### Tuning the minimum direct gap of Li5NCl2 (R-3m) by pressure

At which pressure does the minimum direct gap of Li5NCl2 (R-3m) come to 2.55 eV, to within 0.03 eV? Calculations with PBEsol in FLEUR MaX-R8.1 are used to find out. Runs are limited to 0, 3, 6 and 12 GPa.

The search starts at 0 GPa, with a result of 2.08 eV. Starting from an end setting gave a result that is too low. The search therefore proceeds in the one direction left open, to 6 GPa, where the result is 2.54 eV. This meets the target of 2.55 eV within the tolerance, and the search stops here.